For Ge3C (R3m), we look for the pressure that brings the mean nearest-neighbour distance to 2.077 Å, allowing a tolerance of 0.003 Å. Each run is a PBE calculation in Quantum ESPRESSO. For this question, results are available only for 0, 4, 8 and 12 GPa.

We begin at 0 GPa, which gives 2.144 Å. We know that pressure usually brings the atoms closer together. With the current value too high, this points to 4 GPa as the next setting, and the run there gives 2.119 Å. Fitting a straight line to the last two points, we expect the target at roughly 10.7 GPa. The closest available choice, 12 GPa, yields 2.078 Å. The result is within the tolerance of the target value, so no further runs are needed. In total the search took three runs.